Matching a required density of states near the Fermi level among films that contain molybdenum

Which of 10 films that contain molybdenum has a density of states near the Fermi level of 0.544 states/eV per atom, within 0.030 states/eV per atom? The density of states near the Fermi level is calculated with PBEsol in the unnamed code for one candidate at a time. For each candidate the mean nearest-neighbour distance is already known from earlier work of this kind and appears in the table that follows.

| candidate | crystal structure | film | mean nearest-neighbour distance (Å) |
|---|---|---|---|
| NaMoO2(11-20) | R-3m | 8.5 Å | 2.0974 |
| TiNi2Pt2Mo(010) | Cm | 5.5 Å | 2.4565 |
| W2Mo9(111) | – | 10 Å, W at the surface | 2.5656 |
| Ti3Ta2Mo5(010) | – | 12 Å, Ta at the surface | 2.6799 |
| TiAlMoC(11-20) | P-3m1 | 6.0 Å | 2.1894 |
| MoSiC2(11-20) | P3m1 | 6.2 Å | 1.8742 |
| Mn2CrMoAs4(010) | – | 12 Å, Mo at the surface | 2.3674 |
| WMo4C5(010) | Amm2 | 7.2 Å | 2.1040 |
| TaWMo3(010) | Cm | 6.7 Å | 2.6656 |
| Ni4Mo(100) | I4/m | 8.5 Å | 2.4258 |

Earlier results for films that contain molybdenum show that those with a larger mean nearest-neighbour distance mostly have a higher density of states near the Fermi level. This relation guides the choice among the candidates. For TiAlMoC(11-20), the first candidate, the calculated density of states near the Fermi level is 0.796 states/eV per atom. Too high a result calls for a smaller mean nearest-neighbour distance. The choice falls on MoSiC2(11-20), whose mean nearest-neighbour distance is 1.8742 Å, and it gives 0.353 states/eV per atom. A linear estimate from the last two results places the target near a mean nearest-neighbour distance of 2.0101 Å. The closest remaining candidate is NaMoO2(11-20), at 2.0974 Å, which yields 0.367 states/eV per atom. The result is too low. The next candidate therefore has a larger mean nearest-neighbour distance: WMo4C5(010), at 2.1040 Å, which gives 0.453 states/eV per atom. After four runs, the search closes without a crystal of the required kind. The rule applied throughout, together with the values obtained, points to a mean nearest-neighbour distance between 2.1040 Å and 2.1894 Å, yet no remaining candidate lies in that range. Of the computed crystals, WMo4C5(010) comes nearest, with 0.453 states/eV per atom.